## Finding the strain along [001] under uniaxial stress that gives CaSiO3 (cubic perovskite) the wanted band gap

The question is at which strain along [001] under uniaxial stress the band gap of CaSiO3 (cubic perovskite) reaches 3.999 eV, within 0.010 eV. I answered it with PBEsol+D3 calculations in SIESTA. Keep in mind that runs are only possible at -4.5, -3, -1.5 and 0 %, so the answer has to be one of those settings.

The first setting tried is 0 %, which gives 3.837 eV.

That first value was too low, and because it came from the setting at the edge of the range, there's just one direction left to try. -3 % came next and gave 3.993 eV.

This one is inside the tolerance, which ends the search.